Which of 9 crystals of space group P-6m2 has an effective hole mass of 0.22 mₑ, within 0.02 mₑ, is determined with PBE+D3(BJ) in GPAW, the effective hole mass being calculated for one candidate at a time.

The minimum direct gap of each candidate is known from earlier calculations and is listed below.

```
candidate  minimum direct gap (eV)
W3MoS8                        1.48
WMoO4                         1.27
YPbPI2                        0.94
Al2SeS                        2.33
GaS                           1.54
B2PN                          0.44
GaSe                          0.79
Al2TeSe                       1.23
WMo3S8                        1.56
```

Among crystals of space group P-6m2, a larger effective hole mass is mostly seen where the minimum direct gap is larger, according to earlier results. This guides the selection.

For YPbPI2, taken first, the effective hole mass is found to be 0.87 mₑ. Too high a value is obtained, so the search moves to a smaller minimum direct gap. For B2PN, with 0.44 eV, the result is 0.10 mₑ. The result falls short of the target, and a candidate with a larger minimum direct gap is therefore chosen, namely GaSe (0.79 eV). It yields 0.21 mₑ. The crystal sought is thus found after three runs.